Locating the share of As replaced by P at which AlInAs2 (Cm) reached the desired lattice parameter a

Calculations with PET-OMAD-S in UPET were made to find at which share of As replaced by P the lattice parameter a of AlInAs2 (Cm) would come to 21.211 Å, with a tolerance of 0.040 Å. Only the settings 0, 16.7, 50, 83.3 and 100 % were open to calculation.

A first run was made at 16.7 %. It gave 21.466 Å. The value was too high. Since one run alone did not indicate the direction, a second one followed at 50 %, giving 21.225 Å. Since the value was within the tolerance, the search concluded, having required two runs in all.